At which biaxial strain in the (010) plane does the strain normal to the plane of Ta2WMoC4 (Amm2) reach −1.0 %, within 0.1 %? I answer this with r2SCAN calculations in the unnamed plane-wave code. The available settings are -3, -1.5, +1.5 and +3 %. I cannot run the calculation at any other value.

My first run is at −3 % and gives 1.2 %. At this point the result was too high. It is known that a crystal that is stretched in a plane usually gets thinner across it, so the next run used +1.5 % and gave −0.5 %. The straight line through the last two results crosses the target at about +2.8 %. At the nearest setting, +3 %, I get −1.0 %. That is within the tolerance, so the search stops here.